Among 12 crystals that contain arsenic, one with a mean nearest-neighbour distance of 1.88 Å, within 0.02 Å, is sought. Each candidate gets a separate GFN1-xTB calculation in tblite. The table lists the known mean atomic mass of each candidate.

| candidate | structure | mean atomic mass (u) |
|---|---|---|
| B7As2P3N2 | Imm2 | 25 |
| In4As3P | I-42m | 89 |
| In3TlAs4 | P3m1 | 106 |
| B3AsP2 | Cm | 28 |
| Al2GaAs3 | Cc | 58 |
| Al3InAs2P2 | Amm2 | 51 |
| In6SbAsP4 | Pm | 84 |
| Al2Ga2SbAs3 | Fmm2 | 67 |
| In4As3P | Amm2 | 89 |
| Al3Ga2As2P3 | R3m | 46 |
| AlIn2As2P5 | R3m | 56 |
| Ga3SbAs3P | Pm | 73 |

Earlier results for crystals that contain arsenic show that a higher mean atomic mass mostly goes with a larger mean nearest-neighbour distance. This guides the choice. The first run, on Al2GaAs3, yields 2.43 Å. The value exceeds the target, which points to a lower mean atomic mass. B7As2P3N2, with 25 u, gives 1.87 Å. This is the crystal the search was looking for.